The target is a Debye temperature of 302.2 K for LiGaS2 (I-42d), with a tolerance of 4.0 K. The setting varied is the share of S replaced by Se. Each run uses HISS+SOC in the unnamed code. Calculations are available only at 25, 50, 75 and 100 %.

The search starts at 100 %. The result is 260.1 K. The first run used an extreme setting. Its value was too low. Only settings on one side remain. The next run uses 75 %. It gives 280.2 K. A linear estimate gives about 48 %. The run is made at 50 %, as close as the settings allow. The result is 304.2 K. The result matches the target of 302.2 K within the tolerance. No further run is needed.